Minimum optical phonon frequency across crystals of space group P3m1: finding a suitable candidate

Among 9 crystals of space group P3m1, we want the one whose minimum optical phonon frequency lies within 2.0 cm⁻¹ of 24.3 cm⁻¹. We calculate the minimum optical phonon frequency for one candidate at a time with PBEsol, using the unnamed code. The volumes per atom of the candidates, known from earlier calculations, are as follows:

```
candidate    volume per atom (Å³)
Al6PN5                      11.75
NbWSi2C4                    11.72
LaZnAuBi2                   28.81
MgHgTe2                     33.96
Ge7Pb                       24.84
Al3CoAg                     15.11
TiGa2Ag                     16.55
ScAl2InN4                   12.59
Zn3CdTe2Se2                 26.52
```

For crystals of space group P3m1, previous results indicate that the minimum optical phonon frequency mostly falls as the volume per atom rises: a larger volume per atom tends to mean a lower minimum optical phonon frequency. The choice of candidate follows this trend.

Run 1: Zn3CdTe2Se2, giving 27.3 cm⁻¹. Too high. We move to a crystal with a larger volume per atom, namely LaZnAuBi2 (28.81 Å³), which gives 48.7 cm⁻¹. The result for LaZnAuBi2 moved away from the target, against the rule of thumb, so volume per atom is not all that counts. The search continues. Since the value is too high, the next choice is MgHgTe2, whose volume per atom of 33.96 Å³ is larger. It yields 25.6 cm⁻¹. That result is within the tolerance, so this crystal is the one sought.